Target: a band gap of 1.969 eV for Sc2Al3Ga2N7 (Cm), within 0.005 eV. The setting varied is biaxial strain in the (001) plane, and the band gap is calculated with PBEsol using VASP 6.6.1. Runs are available only at -3.6, -2.4, -1.2 and 0 %.

Starting at 0 % yields 2.002 eV. Too high at the extreme setting means every candidate left lies on one side of it. The next run uses -1.2 % and returns 1.991 eV. A straight line through the last two runs reaches the target at about -3.6 %. The nearest available setting is -3.6 %, which gives 1.893 eV. With the target bracketed by -3.6 % and -1.2 %, -2.4 % was chosen next and gives 1.971 eV. The result meets the target (1.969 eV) within tolerance. Search complete.